Dependence of the band gap of H2C3S2 (P2_1/c) on the pressure

For H2C3S2 (P2_1/c), the pressure is varied until the calculated band gap equals 2.232 eV within 0.050 eV. All runs use DD-RSH-CAM in the unnamed code. The atomic positions and cell shapes were optimized in advance with another method, r2SCAN+D3(BJ). Calculations are available only at the settings 0, 1.5, 3, 4.5 and 6 GPa.

The first run, at 0 GPa, gives 3.146 eV. First run: extreme setting, value too high. Only the settings on one side remain, so 1.5 GPa comes next. Result: 2.740 eV. A straight line fitted to the previous two runs crosses the target at about 3.4 GPa. The next calculation uses the closest available setting, 3 GPa, and yields 2.475 eV. A straight line through the last two runs reaches the target at about 4.4 GPa. The nearest available setting is 4.5 GPa, which gives 2.265 eV. The target is met at 4.5 GPa, where the calculation gives 2.265 eV. This took four runs.

The complete sequence of runs is shown in the table that follows, from first to last.

```
pressure (GPa)  band gap (eV)
0                       3.146
1.5                     2.740
3                       2.475
4.5                     2.265
```